A target shear modulus among crystals of space group I-4m2

The aim is to find, among 10 crystals of space group I-4m2, one with a shear modulus of 165.21 GPa, within 3.00 GPa. Candidates are calculated one by one with PBE in VASP 6.6.1. From earlier calculations, the mean nearest-neighbour distance is known for every candidate:

```
candidate  mean nearest-neighbour distance (Å)
Al3P2N                                  2.1777
AlIn2N3                                 2.0562
AlGa4P5                                 2.3831
Mg3Se2S                                 2.5357
Al2GaAs2P                               2.4400
Ga3AsP2                                 2.4079
AlB2PN2                                 1.7784
In3As2P                                 2.6368
Al3As2P                                 2.4389
ZrPtRuSi2                               2.4918
```

The choice is guided by earlier results for crystals of space group I-4m2: where the mean nearest-neighbour distance is larger, the shear modulus is mostly lower. First: Al3P2N. Result: 56.34 GPa. Below the target. AlB2PN2 has a smaller mean nearest-neighbour distance, 1.7784 Å, and gives 163.65 GPa. That matches 165.21 GPa within the tolerance. The search stops after two runs.